## Strain along [110] under uniaxial stress as a means of fixing the static permittivity of MgO (rock salt)

Aim: to find the strain along [110] under uniaxial stress at which the static permittivity of MgO (rock salt) reaches 9.99, within 0.06. Method: PBEsol calculations in VASP. No setting other than 0, +1.2, +2.4 and +3.6 % can be used in the runs.

Run 1, at +3.6 %, gives 11.15. The first run used an end setting of the range and its result was too high, so only settings on one side remain. The next is +2.4 %, which gives 10.65.

The last two runs, joined by a straight line, place the target at about +0.8 %. At +1.2 %, the nearest setting available, the result is 10.28. On a linear estimate the target lies at about +0.3 %. Of the settings available, 0 % is nearest. It gives 10.00. This meets the target of 9.99 within the tolerance, and the search stops here.